Selecting from crystals that contain gallium by band gap

Which of 9 crystals that contain gallium has a band gap of 2.4 eV, within 0.1 eV? The band gap is calculated for one candidate at a time with r2SCAN+D3(BJ) in the unnamed plane-wave code.

The table below lists the volume per atom of each candidate, taken from previous calculations.

| candidate | volume per atom (Å³) |
|---|---|
| GaAuO2 (P4/mmm) | 13.0 |
| Ga3AsP2 (P3m1) | 20.8 |
| GaTlTeSe (P-6m2) | 30.8 |
| GaIn3Se2S2 (Pm) | 26.7 |
| GaGeTe3 (P-31m) | 29.9 |
| GaInO3 (R-3) | 11.0 |
| CaGaC (P4/nmm) | 17.2 |
| Ga2SeS (P-6m2) | 23.0 |
| Al2GaInN4 (P-42m) | 11.7 |

Previous calculations on crystals that contain gallium show that a smaller band gap is mostly found together with a larger volume per atom. The next candidate is chosen with this in mind.

Calculation begins with Ga3AsP2, which gives 1.7 eV.

Being too low, the last result points to a smaller volume per atom. CaGaC, with 17.2 Å³, is calculated next and gives 0.0 eV.

For CaGaC, the result departs from the target despite the trend, which indicates that factors other than volume per atom play a part. The search goes on. Since the value falls short of the target, the next candidate has a smaller volume per atom. This is GaInO3 (11.0 Å³), which yields 2.5 eV.

This candidate satisfies the target within the tolerance, which completes the search after three runs.